We seek the biaxial strain in the (100) plane at which SiS2 (Ibam) has a density of 2.147 g/cm³, to within 0.007 g/cm³. The density is calculated with MACE-MPA-0+D3(BJ) using MACE. Consider only -2.4, -1.2, 0, +1.2 and +2.4 %, since runs at any other setting are not possible here.

A first calculation at 0 % gives 2.110 g/cm³.

The current result is too low. It is known that stretching a crystal usually lowers its density. The search therefore moves to -1.2 %, which gives 2.143 g/cm³.

The result is within the tolerance of the target value, so no further run is needed. The search took two runs.